Finding the thickness of a film with (110) faces that gives SiO2 (rutile) its target mean nearest-neighbour distance

We want the thickness of a film with (110) faces at which the mean nearest-neighbour distance of SiO2 (rutile) comes to 1.7121 Å, give or take 0.0008 Å. Calculations with BKS in LAMMPS should tell us. For this study, runs are limited to 5.9, 8.9, 11.9 and 14.8 Å, with nothing in between.

We start at 5.9 Å and get 1.6748 Å.

Run one was already at the end of the range, and the value was too low. That leaves one direction to go, so the next run used 11.9 Å. Result: 1.7147 Å.

We now have the target bracketed by 5.9 Å and 11.9 Å. Next is 8.9 Å, between them, giving 1.7126 Å.

Close enough to the target of 1.7121 Å, so we are done after three runs.